Choosing among crystals that contain sodium by their bulk moduli

Which of 11 crystals that contain sodium has a bulk modulus of 62 GPa, within 4 GPa? The bulk modulus is calculated with MACE-MPA-0 in MACE, one candidate at a time.

For each candidate the volume per atom is already known from earlier calculations:

```
candidate   structure  volume per atom (Å³)
Na5AuSb2         R-3m                27.631
NaZnP          P4/nmm                19.269
NaLiAg2O2        C2/c                14.813
BaNaCePO6       F-43m                12.970
NaLiAl2S4      C222_1                22.333
NaLiFe2Sb2       P4mm                20.490
KNaTaNbO6          R3                14.707
Na8TeSeO10         P1                12.667
NaSrGa6        P4/mmm                21.567
NaLuZr2O6       Fm-3m                14.111
Na2CdSnO4       P-6m2                15.443
```

In crystals that contain sodium, as earlier results show, the bulk modulus is mostly lower where the volume per atom is larger. This points to which candidate to take. Our first choice is NaLuZr2O6, and its bulk modulus is 167 GPa. This is too high, so the next candidate should have a larger volume per atom: Na5AuSb2, with 27.631 Å³. It gives 24 GPa. A straight line through the last two results puts the target at a volume per atom of about 24.038 Å³. Among the remaining candidates, NaLiAl2S4 comes nearest, with 22.333 Å³, and gives 37 GPa. Since the value is too low, we choose NaZnP, whose volume per atom is smaller, at 19.269 Å³. Its result is 46 GPa. This is too low, so the next candidate should have a smaller volume per atom: Na2CdSnO4, with 15.443 Å³. It gives 64 GPa. Its value matches the target of 62 GPa within the tolerance, and the search stops after five runs.